The question addressed is at which share of Nb replaced by Ta the lattice parameter b of Nb4As3P (C2) comes to 11.5650 Å, within 0.0050 Å. It is answered with PET-MAD-S 1.6 calculations in UPET 0.3.1. No settings other than 0, 25, 50, 75 and 100 % can be used for runs.

The initial calculation is performed at 100 % and yields 11.5314 Å. 50 % was chosen next and gave 11.5859 Å. It was selected because the first run, made at an extreme setting, gave a value that was too low, which leaves only the settings on one side. A straight-line estimate through the last two points gives about 69 %. The nearest available setting is 75 %, and it yields 11.5624 Å. The tolerance is met, and the search is concluded after three runs.

The table below lists every run described above, in the order performed.

```
share replaced (%)    b (Å)
100                 11.5314
50                  11.5859
75                  11.5624
```